## Search for a target maximum zone-centre phonon frequency without LO shift among crystals that contain phosphorus

Among 11 crystals that contain phosphorus, a crystal with a maximum zone-centre phonon frequency without LO shift within 6.0 cm⁻¹ of 461.1 cm⁻¹ is sought. Each candidate is calculated in turn with PET-OMat-S, using UPET 0.3.1.

Values of the mean nearest-neighbour distance for all candidates were available from earlier calculations and are collected below.

```
candidate	mean nearest-neighbour distance (Å)
In8As5P3 (Amm2)	2.621
Al5SbP4 (I-4)	2.414
ScCo3P2 (P6/mmm)	2.354
Al2Ga2As3P (Pm)	2.436
GaAlP2 (P-4m2)	2.383
Al2SbP (R3m)	2.467
YAlAsP (Pmm2)	2.524
Ga2In2SbP3 (Cm)	2.480
Ga4As3P (P-43m)	2.441
Al3AsP2 (P-4m2)	2.407
Ag3SiP7 (P2_1/m)	2.292
```

Earlier results for crystals that contain phosphorus show that those with a larger mean nearest-neighbour distance mostly have a lower maximum zone-centre phonon frequency without LO shift. This trend guides the choice of candidates.

1. A first calculation for GaAlP2 gives 424.2 cm⁻¹.
2. The value is too low, so we turn to ScCo3P2, whose mean nearest-neighbour distance is smaller at 2.354 Å. Its result is 416.2 cm⁻¹.
3. ScCo3P2 does not follow the expected trend: its result moved away from the target. Other factors besides the mean nearest-neighbour distance matter, and further candidates are calculated. Being below the target, this calls for a smaller mean nearest-neighbour distance. Ag3SiP7, at 2.292 Å, gives 459.1 cm⁻¹.

This crystal meets the target of 461.1 cm⁻¹ within the tolerance, and the search stops.